Sought is the share of Ta replaced by Nb at which TaNO (C2/m) has a volume per atom of 13.94 Å³, within 0.01 Å³. Calculations with MACE-MPA-0+D3(BJ) in MACE are used. Results can be obtained at 0, 25, 75 and 100 % and at no intermediate or additional settings.

The first run, at 25 %, gives 13.73 Å³.

Since the result is too low and one run does not show the direction, 0 % is tried next. The result is 13.68 Å³.

This moved away from the target, so the next run is made at 75 % on the other side, yielding 13.86 Å³.

Continuing in the same direction, a run at 100 % gives 13.94 Å³.

The target of 13.94 Å³ is thus met within the tolerance, and the search is concluded after four runs.